Tuning the lattice parameter c of Ba2SrTi3O9 (Cmmm) by share of Ti replaced by Hf

Question: at which share of Ti replaced by Hf does the lattice parameter c of Ba2SrTi3O9 (Cmmm) reach 4.12 Å, within 0.01 Å? Calculations with PBEsol in SIESTA 5.4.2 answer it. Only the following settings are available: 0, 33.3, 66.7 and 100 %.

A first calculation at 0 % yields 3.95 Å.

A value that is too low at an end setting leaves one direction open. The search takes that direction. 33.3 % gives 4.03 Å.

From the last two runs, a straight line puts the target at about 71 %. At 66.7 % the value is 4.09 Å.

Go further in the same direction. At 100 %, the result is 4.14 Å.

Neighbouring settings 66.7 % and 100 % bracket the target 4.12 Å. Both results miss the tolerance. So no available setting works. The nearest result belongs to 100 %: 4.14 Å. Interpolating linearly gives about 87 %.